Objective: identify which of 13 crystals of three elements has a transverse speed of sound of 3.803 km/s, within 0.090 km/s. The transverse speed of sound is calculated for one candidate at a time with PBEsol in VASP. Candidates and their known mean atomic mass:

```
candidate	structure	mean atomic mass (u)
ScZr2B6	R-3m	32.5
AlIn4N5	C2/m	55.6
MnFeNi	P3m1	56.5
Zn2TeS	R3m	72.6
CuAuSn	I4/mmm	126.4
Co3PbN	Pm-3m	79.6
K2SnCl6	Fm-3m	45.5
In2Se2S	Cm	83.9
Al3Ni2Ru	Cmmm	49.9
BaCdO2	P4/mmm	70.4
LaSc3As4	Pm-3m	71.7
Li6NCl3	P-3m1	16.2
Sc3Ga5N8	I-4m2	37.2
```

Earlier results for crystals of three elements show that those with a higher mean atomic mass mostly have a lower transverse speed of sound. This guides the choice of candidates.

The first candidate is K2SnCl6. Its transverse speed of sound is 1.640 km/s.

Below target. Selecting a lower mean atomic mass: Li6NCl3, mean atomic mass 16.2 u, result 3.800 km/s.

This is the crystal that was looked for. No further candidates are examined.